### Screening single layers for a wanted value of effective electron mass

The task is to pick from 11 single layers one whose effective electron mass is 0.189 mₑ, to within 0.020 mₑ. I run PBE calculations in GPAW for one candidate after another. The structures used here had already been relaxed with PBEsol.

From earlier calculations, the candidates have the following minimum direct gaps.

```
candidate    minimum direct gap (eV)
Bi2Sb2Te5Se                    1.059
Mo3Se2S4                       1.712
AgBiCl4                        1.524
Sc2Bi2Te5Se                    1.121
Ga3H2N3                        1.438
As2Te3                         0.971
Bi2Te2S                        1.351
Ga3P3H2                        1.446
GaIn2Sb3S9                     1.298
As2Te2S                        0.789
Sb2Te2S                        0.908
```

Among single layers, a larger minimum direct gap has mostly gone with a larger effective electron mass in earlier results, and this guides my choice.

First I calculate AgBiCl4: 0.553 mₑ. To bring the value down I need a smaller minimum direct gap, so I calculate GaIn2Sb3S9 (1.298 eV) and find 0.185 mₑ. This crystal is the answer, and I need no further candidates.